I looked for the share of Ba replaced by Sr at which the volume per atom of Ba6GaBiO2 (P4/mmm) hits 30.28 Å³ (tolerance 0.30 Å³), using PBE in the unnamed plane-wave code. Runs are only available at 0, 16.7, 50, 83.3 and 100 %.

The first run, at 0 %, gives 32.78 Å³. The value from the first run, at the edge of the available settings, is too high. That leaves one direction only, and 50 % gives 30.15 Å³. Close enough to 30.28 Å³, so that ends the search after two runs.